Using the unnamed code with r2SCAN, I determine at which biaxial strain in the (001) plane the Fermi velocity of In (I4/mmm) is 15.691 ×10⁵ m/s, to within 0.010 ×10⁵ m/s. I can run the calculations only at the following settings: 0, +0.5, +1 and +1.5 %.

The first run, at 0 %, gives 15.776 ×10⁵ m/s. I began at the extreme setting of the range. That result was above the target, which leaves only the settings on one side. With +0.5 % I get 15.719 ×10⁵ m/s. The last change was correct in direction but insufficient. The run at +1 % gives 15.647 ×10⁵ m/s. No available setting meets the tolerance. The target of 15.691 ×10⁵ m/s lies between the results for +0.5 % and +1 %, which are neighbouring settings, but neither result is close enough. The closer of the two is +0.5 %, at 15.719 ×10⁵ m/s. A straight line between the two results reaches 15.691 ×10⁵ m/s at about +0.69 %.